Target: a lattice parameter a of 15.7330 Å for Cd3SeS2 (Cm), within 0.0600 Å. Variable: share of S replaced by Te. Method: PBE+D3(BJ) in CP2K. The available settings are limited to 0, 25, 50, 75 and 100 %.

The first run, at 0 %, gives 15.6247 Å.

The first run used the setting at one end of the range, and its value came out too low. That leaves only the settings on one side, so 50 % is tried next. It gives 16.2386 Å.

The target lies between the results at 0 % and 50 %. Next run at 25 %, between the two: 15.9141 Å.

The search ends without a match. Settings 0 % and 25 % are adjacent and bracket the target of 15.7330 Å. Neither result is within tolerance. Closest: 0 %, with 15.6247 Å. A straight line between them gives about 9 %.